## Search among films with (11-20) faces for a given ionisation energy

An ionisation energy of 6.1 eV, within 0.1 eV, is the target for a search among 13 films with (11-20) faces. The calculations use r2SCAN+D3(BJ)-ATM in the unnamed code, one candidate after another. The following table lists the band gap for every candidate, taken from earlier calculations.

| candidate | crystal structure | film | band gap (eV) |
|---|---|---|---|
| Sc6TeO12(11-20) | R-3 | 9.2 Å | 3.803 |
| KCaCO3F(11-20) | P-6m2 | 12.9 Å | 4.702 |
| ZnAlPS(11-20) | R3m | 13.4 Å | 2.165 |
| InP(11-20) | wurtzite | 8.4 Å | 1.882 |
| Ca2NCl(11-20) | R-3m | 5.4 Å | 0.935 |
| AlGaCu2O4(11-20) | P-3m1 | 4.4 Å | 1.130 |
| KSrCO3F(11-20) | P-6m2 | 5.2 Å | 4.247 |
| In4AsP3(11-20) | P3m1 | 8.4 Å | 1.755 |
| AlInSbAs(11-20) | P3m1 | 10.9 Å | 1.255 |
| BP(11-20) | R-3m | 8.1 Å | 0.504 |
| Al3InBAs5(11-20) | R3m | 5.9 Å | 0.289 |
| AlGaInP3(11-20) | P3m1 | 9.9 Å | 1.364 |
| RbSbF6(11-20) | R-3 | 15.5 Å | 6.242 |

Among films with (11-20) faces, a larger band gap has mostly gone with a higher ionisation energy in earlier results, and the search uses this as a guide.

The first candidate is Ca2NCl(11-20), with an ionisation energy of 2.8 eV.

To raise the result, a crystal with a larger band gap is taken: KCaCO3F(11-20) (4.702 eV). Its result is 6.0 eV.

Its result meets the target of 6.1 eV within the tolerance, and the search among the crystals ends.